## How to pick, from crystals of three elements, a crystal with a chosen effective electron mass

Here we search 10 crystals of three elements for one with an effective electron mass of 0.351 mₑ, with a tolerance of 0.020 mₑ. Each step is a PBE+rVV10L+U calculation in VASP for a single candidate. The structures used here were relaxed beforehand with PBEsol, another method. Here is the band gap for each candidate, as found in earlier calculations.

```
candidate  structure  band gap (eV)
Cu5Br2Cl3       Immm          1.472
Si3SnO8           C2          3.521
Si3GeO8           C2          4.548
Zn2TeSe           P2          0.623
TiSi3O8           C2          4.992
ZrSi3O8           C2          5.118
Ag5Br2Cl3       Immm          0.698
CdGeN2          R-3m          0.356
MgGeN2          R-3m          2.433
HfSi3O8           C2          5.032
```

Earlier results for crystals of three elements show that those with a larger band gap mostly have a larger effective electron mass. We can use this to guide our choice.

We start with Zn2TeSe. The calculation gives 0.077 mₑ. Since the value falls short, we look for a larger band gap. Cu5Br2Cl3 has 1.472 eV, and its result is 0.231 mₑ. A linear estimate from the last two results suggests a band gap of about 2.134 eV. Among the crystals still left, MgGeN2 is nearest, at 2.433 eV. Its result is 0.397 mₑ. The search is now finished, and it has not found the crystal we were after. From the rule behind the search and the values computed so far, the band gap should fall between 1.472 eV and 2.433 eV. Checking the remaining candidates shows that none of them is in this range. The nearest result came from MgGeN2, at 0.397 mₑ.